Calculations with rVV10 in the unnamed plane-wave code are used to find which of 13 crystals that contain tin has a band gap of 0.24 eV. Candidates are taken one by one, and a deviation of up to 0.06 eV is accepted. Previous calculations provide the formation energy for all candidates:

| candidate | structure | formation energy (eV/atom) |
|---|---|---|
| SrSnO2 | Cmc2_1 | -2.15 |
| GeSnBi4Se8 | C2/m | -0.38 |
| GeSnO2 | Cmc2_1 | -1.26 |
| CdAu2SnO4 | P4mm | -0.46 |
| BaSnO2 | Cmc2_1 | -2.11 |
| VSnS4 | C2/m | -0.65 |
| GeSn3I8 | R-3m | -0.84 |
| Sn2Sb2O5 | P-3m1 | -1.03 |
| Sn3I5Br | P3m1 | -0.91 |
| MgZn2Sn3O6 | P3m1 | -1.50 |
| PtSn3Te8 | P-3m1 | -0.17 |
| CaSnO2 | P4mm | -2.14 |
| Pt3SnS8 | P-3m1 | -0.49 |

Among crystals that contain tin, a higher formation energy mostly goes with a smaller band gap, according to earlier results. The search uses this as a guide. The first candidate is GeSnO2. Its band gap comes out as 1.51 eV. Too high. The search moves to a higher formation energy and takes PtSn3Te8 (-0.17 eV/atom). Its result is 0.00 eV. Joining the last two results by a straight line suggests a formation energy of about -0.34 eV/atom. GeSnBi4Se8, at -0.38 eV/atom, is the nearest remaining candidate and gives 0.23 eV. That matches the target of 0.24 eV, so this is the crystal sought. The search stops here.